**Target shear modulus among crystals of space group Pm**

The task is to find, among 12 crystals of space group Pm, a crystal with a shear modulus of 40.54 GPa, within 3.00 GPa. Candidates are calculated one at a time with PET-OMat-S in UPET 0.3.1.

Earlier calculations give the following values of volume per atom for the candidates.

| candidate | volume per atom (Å³) |
|---|---|
| HfNiPt2Si4 | 15.50 |
| NiPt2RuSi4 | 14.20 |
| Ti2Co3PtSi2 | 13.12 |
| Cd3Pd3Sb2 | 20.40 |
| Ta2VMoP4 | 15.19 |
| Ti3PtSi3Ge | 16.17 |
| Ni3Ag3Mo2 | 14.59 |
| Ga3In3SbAs4P | 27.17 |
| AlInB2N4 | 10.47 |
| PtIrSi2 | 14.91 |
| Ga5InSbAs2P3 | 24.17 |
| CoNiRhRu | 12.61 |

In earlier results for crystals of space group Pm, the shear modulus is mostly lower when the volume per atom is larger. This relation is used to select the next candidate.

1. Candidate 1 is Ni3Ag3Mo2, and the result is 33.59 GPa.
2. The result is too low. The next candidate, Ti2Co3PtSi2, has a smaller volume per atom (13.12 Å³) and gives 39.82 GPa.

This crystal therefore meets the criterion, and the search stops after two runs.